The question is simple to state: what biaxial strain in the (11-20) plane gives Co3Ni2Si10 (R-3m) a density of 5.19 g/cm³, to within 0.01 g/cm³? Calculations with PET-OMat-S in UPET 0.3.1 provide the answer. For this question, I am limited to -4.5, -3, -1.5 and 0 %.

I begin at 0 %, which gives 4.93 g/cm³. My result is too low at this point. Since stretching a crystal usually lowers its density, the next setting should be -3 %. It gives 5.09 g/cm³. Fitting a straight line through the two latest runs, I estimate -4.9 %. At -4.5 %, the closest setting available, the value is 5.19 g/cm³. This result lies within the tolerance of the target value, so no further run is needed.

To close, I list the runs described above in the table below, kept in the order in which I ran them.

```
strain (%)	density (g/cm³)
0	4.93
-3	5.09
-4.5	5.19
```